## Choice of the pressure for a wanted maximum zone-centre phonon frequency without LO shift in GaIn2Sb2As (P3m1)

The task is set for GaIn2Sb2As (P3m1). At which pressure does its maximum zone-centre phonon frequency without LO shift come to 224 cm⁻¹, within 1 cm⁻¹? Calculations with PBE in the unnamed code are used to answer this. No settings other than 0, 1.5, 3, 4.5 and 6 GPa can be used for the runs.

A first run at 1.5 GPa gives 209 cm⁻¹.
This is too low. From one run, the direction is not known. So a second run is made at 0 GPa. It gives 201 cm⁻¹.
By a linear estimate, about 4.3 GPa is needed. This is rounded to 4.5 GPa. There, 223 cm⁻¹ is obtained.
The tolerance is met, so no further runs are needed.